## Finding the strain along [010] under uniaxial stress that gives Cd4TeSeS2 (Cm) the wanted volume per atom

We want to find the strain along [010] under uniaxial stress that brings the volume per atom of Cd4TeSeS2 (Cm) to 29.73 Å³, within 0.02 Å³. The volume per atom is calculated with SevenNet-0, using SevenNet. The available settings are limited to -1.5, 0, +1.5 and +3 %, and no runs are possible between or beyond them.

Starting at 0 %, the calculation gives 29.49 Å³. The value so far is too low. Since stretching a crystal usually gives it more volume, the next run moves to +3 %, which gives 29.72 Å³. That result is close enough to 29.73 Å³, and the search stops.